**K5AgSe3 (P-62m): finding the biaxial strain in the (0001) plane that gives the wanted density**

For K5AgSe3 (P-62m), which biaxial strain in the (0001) plane gives a density of 2.60 g/cm³? A result within 0.01 g/cm³ counts. We find out with PET-OMat-S in UPET 0.3.1. Pick from -1.5, -0.75, 0, +0.75 and +1.5 %. Those are the only settings we can run.

The first run, at 0 %, gives 2.64 g/cm³. The last value was too high. Since stretching a crystal usually lowers its density, the right move is toward +1.5 %. The result there is 2.56 g/cm³. A straight line through the last two runs reaches the target at about +0.75 %. The nearest available setting is +0.75 %. It gives 2.60 g/cm³. That is within the tolerance, so the search stops here.

The following table sums up the runs. Rows follow the order in which they were made.

| strain (%) | density (g/cm³) |
|---|---|
| 0 | 2.64 |
| 1.5 | 2.56 |
| 0.75 | 2.60 |